I want the strain along [0001] under uniaxial stress that brings the Fermi velocity of CdSnAsP (R3m) to 3.56 ×10⁵ m/s, within 0.01 ×10⁵ m/s, and I find it through PBE+D3 calculations in CP2K 2026.2. The workflow only runs at a fixed set of settings, so I can choose among -2.4, -1.6, -0.8 and 0 % and no other values.

The run at -2.4 % comes first and gives 3.51 ×10⁵ m/s. Because the first run, at the end of the range, gave a value that was too low, I could only move in one direction. I chose -1.6 % and obtained 3.54 ×10⁵ m/s.

The straight line through the last two results crosses the target at about -1.07 %. At the nearest setting, -0.8 %, I get 3.56 ×10⁵ m/s. The value is within the tolerance, which completes the search in three runs.